Setting the lattice parameter c of Ti3Co3Si2Ge (P-62m) by varying the pressure

At what pressure does the lattice parameter c of Ti3Co3Si2Ge (P-62m) reach 3.671 Å, to within 0.003 Å? We answer this with PBEsol calculations in Quantum ESPRESSO 7.5. Since calculations could be done at 0, 3, 6 and 12 GPa only, the question must be answered among these values.

A first calculation at 0 GPa yields 3.736 Å.

With the value too high, the relevant fact is that pressure usually shortens the lattice parameters. Accordingly the next run uses 3 GPa, giving 3.719 Å.

From a straight line through the two latest points, the target should lie at roughly 11.5 GPa. A run at 12 GPa, the nearest setting to this, yields 3.673 Å.

We have thus reached 3.671 Å within the tolerance, and the search finishes here.